At which biaxial strain in the (0001) plane does the density of BN (P-6m2) reach 2.43 g/cm³, within 0.01 g/cm³? Calculations with rev-vdW-DF2 in VASP answer this. Only the settings -3, -2, -1 and 0 % are available for a run, and the search stays within them.

The first run, at 0 %, gives 2.33 g/cm³. So far the value is too low. We know that stretching a crystal usually lowers its density. This points to -2 % as the next setting, and it yields 2.43 g/cm³. This meets the target of 2.43 g/cm³ within the tolerance, after two runs in total.